## Locating a prescribed electronic permittivity among crystals of space group P2_1/m that contain oxygen

Question: which of the 12 crystals of space group P2_1/m that contain oxygen has an electronic permittivity of 4.6, within 0.1? The electronic permittivity is calculated with PBE in VASP, one candidate at a time.

Band gap of the candidates, from earlier calculations:

| candidate | band gap (eV) |
|---|---|
| SrSO3 | 4.50 |
| ZrHfO4 | 4.23 |
| Li4H3ClO3 | 4.69 |
| LaYO3 | 4.00 |
| MgGeO2 | 2.31 |
| LaScO3 | 3.88 |
| HfSiO4 | 4.67 |
| Li4H3IO3 | 4.36 |
| MgSnO2 | 1.96 |
| BaCNClO | 5.40 |
| Li4H3BrO3 | 4.56 |
| PbSO3 | 3.20 |

Earlier results for crystals of space group P2_1/m that contain oxygen show that those with a larger band gap mostly have a lower electronic permittivity. This guides the choice among the candidates.

First, PbSO3. Result: 4.3. Too low. Next candidate, smaller in band gap: MgGeO2 (2.31 eV), with 4.6. This crystal is the one sought, and the search ends.